This search looks for the pressure that gives ZnAu (CsCl type) a mean nearest-neighbour distance of 2.653 Å, with a tolerance of 0.005 Å. All runs use PBE in SIESTA. Runs are available only at 0, 5, 10 and 20 GPa.

The run at 0 GPa comes first and gives 2.752 Å. So far the value was too high. The next setting, 5 GPa, lies on the side indicated by the fact that pressure usually brings the atoms closer together. Its result was 2.720 Å. A straight line through the last two runs reaches the target at about 15.5 GPa. The nearest available setting, 20 GPa, gives 2.652 Å. This is within the tolerance. The search ends after three runs.